## Which of the films that contain boron has the minimum direct gap we want

We have 9 films that contain boron and want the one whose minimum direct gap is 1.37 eV, within 0.01 eV. Each candidate gets its own LDA calculation in CP2K 2026.2, one after another. From earlier calculations we already know the mean nearest-neighbour distance of each candidate, which is listed here:

```
candidate         crystal structure    film  mean nearest-neighbour distance (Å)
B6P(0001)                      R-3m   7.9 Å                                 1.71
BP(110)                 zinc blende  12.8 Å                                 1.92
BAs(110)                zinc blende  15.3 Å                                 2.03
B3AsN2(100)                    Imm2   5.7 Å                                 1.52
Al3InBAs5(11-20)                R3m   7.9 Å                                 2.32
AlBSb2(11-20)                   R3m   4.0 Å                                 2.28
ScBSe3(100)                   I-4m2   3.6 Å                                 2.13
AlBBiAs(11-20)                  R3m   3.9 Å                                 2.16
Ga2BSb2As(100)                 Imm2   4.0 Å                                 2.21
```

Earlier results for films that contain boron show that a larger mean nearest-neighbour distance mostly goes with a smaller minimum direct gap, and we use that to pick the next candidate.

We start with B3AsN2(100), and its minimum direct gap comes out as 2.55 eV. We're above the target, so we pick ScBSe3(100), whose mean nearest-neighbour distance of 2.13 Å is larger. That gives 0.40 eV. A straight line through the last two results puts the target at a mean nearest-neighbour distance of about 1.85 Å. Among the candidates left, BP(110) comes nearest with 1.92 Å, and it gives 1.37 eV. So this is the crystal we were looking for.